### Finding the pressure that gives Al3GaTe4 (I422) a chosen volume per atom

The volume per atom of Al3GaTe4 (I422) is to reach 24.376 Å³ within 0.200 Å³. The pressure needed is found by calculations with LDA in CP2K. Runs are possible only at 0, 1.5, 3 and 6 GPa.

First run at 0 GPa gives 26.454 Å³. It is known that pressure lowers the volume per atom. With the value too high, this favours 1.5 GPa, which gives 25.355 Å³.

By a straight line through the last two runs, the target lies at about 2.8 GPa. Run at 3 GPa, the nearest available: 24.474 Å³. That matches 24.376 Å³ within tolerance, and the search stops here, after three runs.